Which share of Li replaced by Na puts the band gap of LiF (rock salt) at 6.962 eV, within 0.090 eV? Calculations with PBE+D3(BJ) in GPAW settle it. All structures had been relaxed with PBEsol before these runs. Runs are only available at 0, 12.5, 62.5, 75 and 100 %.

A first run at 0 % gives 9.244 eV. The value from the first run, at the edge of the available settings, is too high. That leaves one direction only, and 12.5 % gives 8.566 eV. The last two runs, joined by a straight line, put the target near 42 %. The closest available, 62.5 %, gives 6.927 eV. That is within the tolerance, so the search stops here.